I ran PBEsol in VASP to find the share of N replaced by P at which AlN (wurtzite) reaches a volume per atom of 13.1 Å³. The tolerance was 0.5 Å³. The settings available to me are 0, 33.3, 66.7, 83.3 and 100 %, and nothing in between.

I started at 0 %. That gives 10.5 Å³. Since the first run already used a setting at the end of the range, there was nowhere to go but back. Its value had been too low. I moved to 66.7 %. That run gives 16.3 Å³. From the last two runs, a linear estimate gives about 30 %. The closest available choice is 33.3 %. The result there is 13.0 Å³. That is close enough to the target of 13.1 Å³, and I stopped there.

Here are all the runs, in the order I made them.

| share replaced (%) | volume per atom (Å³) |
|---|---|
| 0 | 10.5 |
| 66.7 | 16.3 |
| 33.3 | 13.0 |